Let me now determine at which share of F replaced by Cl the mean nearest-neighbour distance of Cs2PtF6 (Fm-3m) equals 2.522 Å to within 0.020 Å. I calculate it with PET-MAD-S 1.6, running UPET. I can only run the calculation at 0, 16.7, 50, 83.3 and 100 %, so I will restrict the search to these settings.

My first calculation is at 16.7 %. It gives 2.277 Å. So far the result is too low, but one point alone does not show the direction. At 50 % I obtain 2.397 Å. Drawing a straight line through the last two results, I expect the target near 85 %. I take the closest available setting, 83.3 %, and get 2.528 Å. That is within the tolerance, so I stop here.